The aim was to find, among 11 crystals that contain indium, one whose band gap is 1.049 eV to within 0.100 eV, calculating candidates one after another with PBE0 in the unnamed code. The geometries used here come from earlier relaxations with r2SCAN.

For each candidate the mean atomic mass was known beforehand, as the table shows.

\begin{tabular}{lr}
\hline
candidate & mean atomic mass (u) \\
\hline
GaInBiAs (R3m) & 117 \\
In2Au2SeS3 (C2) & 100 \\
Sc8Al2GaInN12 (P-1) & 32 \\
In5AsP3N (Imm2) & 76 \\
In5Sb2P3 (R3m) & 91 \\
AlInO3 (R-3c) & 38 \\
In3AsP2 (Imm2) & 80 \\
GaIn2Ag3S6 (C2/m) & 68 \\
GaInCu2O4 (C2/m) & 47 \\
Sc4AlInN6 (C2/m) & 34 \\
GaInAs2 (P3m1) & 84 \\
\hline
\end{tabular}

Earlier results for crystals that contain indium show that those with a higher mean atomic mass mostly have a smaller band gap, which guides the choice among these candidates.

Starting with GaInBiAs, we obtain 0.000 eV.

This is too low, so we turned to a crystal with a lower mean atomic mass: In5Sb2P3, whose mean atomic mass is 91 u, gives 0.384 eV.

The last two results, taken on a straight line, call for a mean atomic mass near 46 u, and the best match remaining, GaInCu2O4 with 47 u, gives 2.630 eV.

Too high, so a higher mean atomic mass was needed next. In3AsP2, with a mean atomic mass of 80 u, yields 1.593 eV.

The result exceeds the target, so the next choice was GaInAs2, with its higher mean atomic mass of 84 u. It gives 1.061 eV.

With this the target of 1.049 eV is met within the tolerance, and this crystal is the answer.